For NaS (P6_3/mmc), the biaxial strain in the (0001) plane is sought at which the minimum direct gap comes to 1.65 eV (within 0.01 eV). The runs use r2SCAN in VASP 6.6.1. The accessible settings are limited to 0, +1, +2 and +3 %.

Starting at +1 %, the result is 1.70 eV. Too high. With one run the direction is unknown, so a second run is made at +2 %. It gives 1.75 eV. A linear estimate from the last two runs gives about 0.0 %. The next run uses the nearest setting, 0 %, and gives 1.65 eV. That is within the tolerance. The search stops here, after three runs.